**Search over biaxial strain in the (001) plane for a chosen maximum zone-centre phonon frequency without LO shift in Cu2O (Pn-3m)**

Runs with PBEsol in VASP 6.6.1 are used to locate the biaxial strain in the (001) plane at which the maximum zone-centre phonon frequency without LO shift of Cu2O (Pn-3m) equals 659.31 cm⁻¹, within 0.70 cm⁻¹. Only the following settings are open for runs: -1.5, -1, -0.5 and 0 %.

Run 1, at 0 %, gives 653.77 cm⁻¹.

The starting setting was the end of the available range, and its value was too low. The search can move in one direction only. Next: -0.5 %, giving 658.97 cm⁻¹. That meets the target 659.31 cm⁻¹ within tolerance. Search stopped after two runs.